# Searching crystals that contain oxygen for a given band gap

We want to find, among 10 crystals that contain oxygen, one with a band gap of 3.4 eV (within 0.1 eV). Each candidate is calculated in turn using AM05 in SIESTA. All structures used here come from an earlier relaxation with HSE06.

Here is the mean atomic mass of every candidate, which is already available.

| candidate | structure | mean atomic mass (u) |
|---|---|---|
| Li2CO3 | P6_3/mcm | 12.31 |
| MgSiO3 | R-3 | 20.08 |
| AlAgO2 | P6_3/mmc | 41.71 |
| ScVO4 | I4_1/amd | 26.65 |
| ZrSnO4 | Pmmm | 45.66 |
| La2MgSiO6 | R-3 | 42.62 |
| La2MnCdO6 | R3 | 54.12 |
| K2MoO4 | spinel | 34.02 |
| GaCuO2 | R-3m | 41.32 |
| LuVO4 | I4_1/a | 48.32 |

Earlier results show that, for crystals that contain oxygen, those with a higher mean atomic mass mostly have a smaller band gap. The choice of candidates follows this.

The first candidate is GaCuO2, with a band gap of 0.9 eV. This is too low. Going to a lower mean atomic mass leads to MgSiO3, at 20.08 u, which gives 6.2 eV. Fitting a straight line to the last two results suggests a mean atomic mass of about 31.30 u. Among the remaining candidates, K2MoO4 (34.02 u) is nearest, and it gives 4.6 eV. At this point there is nothing left to try. The rule we used, together with the values already in hand, puts the mean atomic mass of the wanted crystal between 34.02 u and 41.32 u, with 3.4 eV as the aim. None of the untried candidates has a value in that range. For reference, K2MoO4 came closest at 4.6 eV.